# Finding a wanted ionisation energy among films with (110) faces

Which of 16 films with (110) faces has an ionisation energy of 5.477 eV, to within 0.200 eV? We calculate the ionisation energy one candidate at a time with PBEsol in the unnamed code.

From earlier calculations, the candidates have the following band gaps.

| candidate | crystal structure | film | band gap (eV) |
|---|---|---|---|
| TiO2(110) | I4_1/amd | 9.3 Å | 2.274 |
| SnO2(110) | Pbcn | 3.7 Å | 1.714 |
| YPO4(110) | I4_1/amd | 9.7 Å | 4.874 |
| Pb5Te4Se(110) | I4/mmm | 12.8 Å | 0.879 |
| GaInP2(110) | Pmn2_1 | 10.7 Å | 1.164 |
| HfO2(110) | Pca2_1 | 3.6 Å | 4.185 |
| Cd2SeS(110) | I-42d | 6.3 Å | 1.606 |
| GaAlN2(110) | – | 8 Å, Al at the surface | 0.982 |
| AgCl(110) | rock salt | 21.2 Å | 0.773 |
| Th5Si5Se4O16(110) | – | 13 Å, Se at the surface | 1.573 |
| Cu4SeO(110) | P-43m | 6.6 Å | 0.594 |
| Lu2Si2O7(110) | C2/m | 5.3 Å | 3.536 |
| Sr2ZnAsP(110) | Cmc2_1 | 12.2 Å | 0.721 |
| NbBiO4(110) | Cmc2_1 | 11.3 Å | 2.684 |
| ScAlN2(110) | P4/mmm | 17.2 Å | 1.001 |
| BeO(110) | P4_2/mnm | 14.7 Å | 5.494 |

For films with (110) faces, earlier results suggest that the band gap and the ionisation energy tend to rise together. That helps in choosing which candidate to try. We start with HfO2(110), which gives 6.390 eV. The result is above the target. Next is Lu2Si2O7(110), with a smaller band gap of 3.536 eV, which gives 6.395 eV. This goes against the rule of thumb, since Lu2Si2O7(110) moved away from the target. The band gap is clearly not the only factor, and the search goes on. We need a lower value, so we choose NbBiO4(110) with its smaller band gap of 2.684 eV. It gives 6.390 eV. This is too high, so we go to a crystal with a smaller band gap: Cd2SeS(110), whose band gap is 1.606 eV. It gives 5.741 eV. From the last two results, a linear estimate suggests a band gap of about 1.167 eV. We take GaInP2(110), the nearest remaining crystal at 1.164 eV, and get 4.712 eV. A straight line through the last two points reaches the target at a band gap near 1.493 eV. The best match left is Th5Si5Se4O16(110), with a band gap of 1.573 eV, which gives 5.468 eV. This is the crystal we were after, which ends the search after six runs.